We want the density of HgSe (zinc blende) to be 7.966 g/cm³, within 0.020 g/cm³, and vary the biaxial strain in the (111) plane to get there. The calculations use r2SCAN in the unnamed code. Only the following settings can be run: -2.4, -1.2, 0, +1.2 and +2.4 %.

We start at -2.4 % and obtain 8.060 g/cm³. So far the result is too high. From physics we know that stretching a crystal usually lowers its density. Following that, the next run is at 0 %, which gives 7.854 g/cm³. A straight line through the last two runs reaches the target at about -1.3 %. The nearest available setting is -1.2 %, which gives 7.955 g/cm³. Since this lies within the tolerance, the setting is accepted and the search ends.

The following table sets out each of these runs in the order in which it was made.

| strain (%) | density (g/cm³) |
|---|---|
| -2.4 | 8.060 |
| 0 | 7.854 |
| -1.2 | 7.955 |